## Screening crystals that contain silicon for a target band gap

Which of 9 crystals that contain silicon has a band gap of 1.10 eV, within 0.20 eV? The band gap is calculated with HSE06+D3(BJ) in the unnamed plane-wave code, one candidate at a time. The mean nearest-neighbour distance of each candidate is known from earlier calculations:

\begin{tabular}{lrr}
\hline
candidate & structure & mean nearest-neighbour distance (Å) \\
\hline
SiGeO4 & I4\_1/a & 1.656 \\
SiS2 & P4\_2/nmc & 2.136 \\
SiS2 & CdI2 type & 2.281 \\
Zn2SiGeSe6 & R3 & 2.395 \\
ZnSiSe3 & R-3 & 2.382 \\
SiO2 & CdI2 type & 1.778 \\
SiGe3S8 & I-42m & 2.185 \\
Si3GeS8 & I-42m & 2.142 \\
SiGeS4 & I4\_1/a & 2.147 \\
\hline
\end{tabular}

Among crystals that contain silicon, a larger mean nearest-neighbour distance has mostly gone with a smaller band gap in earlier results, and the search uses this.

The calculation for ZnSiSe3, the first candidate, yields 1.52 eV.

Since that is too high, Zn2SiGeSe6, with a larger mean nearest-neighbour distance of 2.395 Å, is next. Result: 1.02 eV.

This crystal is the one sought, and the search ends here.